Using PBEsol in the unnamed plane-wave code, I calculate the density of 15 crystals of space group Cm that contain phosphorus one by one until one comes to 10.0 g/cm³, within 0.2 g/cm³.

For each candidate I already have the mean atomic mass, shown in the table below.

```
candidate	mean atomic mass (u)
Al5InSbAs4P	58.5
W2P3N	79.1
Ga5AsP4	54.7
Ga4Bi2AsP	100.3
W2PN3	73.4
Al3SbAsP	51.4
In4B2AsP5	59.2
Al2GaAs2P	50.8
AlIn3AsP3	67.4
Ta2As3P	102.9
In6As5P	91.2
AlGa3AsP3	50.5
AlGa4As4P	63.7
Si2SnPbAs2P2	74.2
AlGa2InAsP3	56.1
```

In earlier results for crystals of space group Cm that contain phosphorus, the mean atomic mass and the density mostly rise together: a higher mean atomic mass usually means a higher density. I let this guide the search.

1. My first calculation is for W2P3N, which gives 9.2 g/cm³.
2. This is too low, so I take a crystal with a higher mean atomic mass next: In6As5P, whose mean atomic mass is 91.2 u. It gives 5.5 g/cm³.
3. Against the rule of thumb, In6As5P takes me further from the target. The mean atomic mass alone does not decide the result, and I go on. Since the value is too low, I move to Ta2As3P, whose mean atomic mass is higher at 102.9 u. The result is 10.0 g/cm³.

With this result I have found the crystal I was looking for.